At which share of In replaced by Ga does the band gap of InS (Pnnm) come to 2.1 eV, within 0.1 eV? We answer this with PBEsol calculations in VASP 6.6.1. Calculations are only available at the following settings: 0, 25, 50, 75 and 100 %.

To begin with, we calculate at 75 % and get 1.7 eV.

That is too low, and one run does not tell us which way to go, so we try a second run at 100 %. It gives 2.0 eV.

This is close enough to the target of 2.1 eV, and the search ends after two runs.